The aim is to find, among 12 crystals that contain germanium, one with a mean nearest-neighbour distance of 2.2174 Å, to within 0.0300 Å. The mean nearest-neighbour distance is calculated with PBEsol in VASP, one candidate at a time.

The mean atomic mass of each candidate is already known and is listed below.

```
candidate     structure  mean atomic mass (u)
Pd4SiGe3             Pm                    84
Ni2PtIrSi3Ge         Pm                    83
ZrSiGeSnO8           Pm                    37
NbW3Si6Ge2           Cm                    80
Zr4Si3Ge           P2/m                    65
Si4Ge4SnC            Cm                    53
MnGa2GeO6         P-6m2                    36
Ni6Si2Ge            P-6                    53
W2MoSi3Ge3         I4mm                    85
Si5GeSn2             Cm                    56
ZrTi2VSi2Ge2       Pmmm                    55
LaTaGe2O8         I-4m2                    49
```

The choice is guided by earlier results for crystals that contain germanium: where the mean atomic mass is higher, the mean nearest-neighbour distance is mostly larger too. First comes ZrTi2VSi2Ge2. Its mean nearest-neighbour distance is 2.5789 Å. Too high, so the search moves to a lower mean atomic mass and takes MnGa2GeO6, with 36 u. The result is 1.9266 Å. A straight line through the last two results puts the target at a mean atomic mass of about 44 u. Of those left, LaTaGe2O8 comes nearest (49 u) and gives 1.8431 Å. Contrary to the rule of thumb, the result for LaTaGe2O8 moves away from the target, so the mean atomic mass is only a rough guide. The search continues. As the value is below the target, Si4Ge4SnC is chosen next for its higher mean atomic mass of 53 u. It yields 2.2325 Å. That matches the target of 2.2174 Å within the tolerance, so this is the crystal looked for, found after four runs.